We seek the thickness of a film with (10-10) faces at which BP (wurtzite) attains an ionisation energy of 5.304 eV, within 0.030 eV, using WC calculations in GPAW. The geometries used here are those obtained from an earlier relaxation with PBEsol. Calculations are, however, available only at 5.5, 8.3, 11 and 13.8 Å, so the answer must be drawn from these settings alone.

The first run, at 13.8 Å, gives 4.761 eV.
At the extreme setting tried first, the value came out too low. This leaves only the settings on one side of it, and of these 11 Å is the next to be tried, yielding 4.829 eV.
The change was in the right sense but too small, and 8.3 Å, beyond the last setting, is tried next. This yields 4.958 eV.
Since the previous step fell short, the setting is advanced to 5.5 Å, where the result is 5.294 eV.
This agrees with the target of 5.304 eV to within the tolerance, and the search ends after four runs.